Searching among crystals of two elements for a given mean nearest-neighbour distance

Which of 11 crystals of two elements has a mean nearest-neighbour distance of 2.7507 Å, to within 0.0300 Å? We calculate the mean nearest-neighbour distance with rVV10 in the unnamed plane-wave code, one candidate at a time. The table below lists the mean atomic mass of each candidate, which is already known.

| candidate | structure | mean atomic mass (u) |
|---|---|---|
| MnCl3 | P3_212 | 40 |
| AlCu | NiAs type | 45 |
| GaN | Fmm2 | 42 |
| PdSe2 | Pbca | 88 |
| VSe2 | P-3m1 | 70 |
| GeO | Cmce | 44 |
| GeS | R3m | 52 |
| MoTe2 | R3m | 117 |
| NbS2 | Cmcm | 52 |
| SiC | zinc blende | 20 |
| GeSe2 | I-42d | 77 |

To choose the next candidate, we use a trend seen in earlier results for crystals of two elements: where the mean atomic mass is higher, the mean nearest-neighbour distance is mostly larger as well.

1. Starting with VSe2, we obtain 2.5196 Å.
2. We fall short of the target, so the next candidate is PdSe2, with a higher mean atomic mass of 88 u. Its result is 2.5255 Å.
3. The value lies below the target. Moving to a higher mean atomic mass, we calculate MoTe2, whose mean atomic mass is 117 u, and get 2.7653 Å.

That is close enough to the target of 2.7507 Å, so this crystal is our answer.